Among 9 crystals that contain carbon, a refractive index of 2.864 (tolerance 0.040) is sought. Each candidate is calculated in turn with LDA using VASP. The table lists the minimum direct gap of every candidate, taken from earlier calculations.

| candidate | minimum direct gap (eV) |
|---|---|
| Al2CS (P3m1) | 2.34 |
| Ga2CS (P3m1) | 1.41 |
| NaZnCO3F (P-6m2) | 2.11 |
| SiC3 (P-4m2) | 1.70 |
| Si3SnC4 (P-43m) | 1.81 |
| MgC2 (rutile) | 2.64 |
| Si7GeC8 (P3m1) | 2.84 |
| Li2CN2 (I4/mmm) | 3.43 |
| CO2 (Fd-3m) | 3.95 |

The choice follows a trend seen in earlier results for crystals that contain carbon: where the minimum direct gap is larger, the refractive index is mostly lower.

The search starts with Li2CN2, which gives 1.684. The result falls short of the target. Next is a crystal with a smaller minimum direct gap, Ga2CS (1.41 eV), which gives 2.859. This is the crystal sought, and the search ends.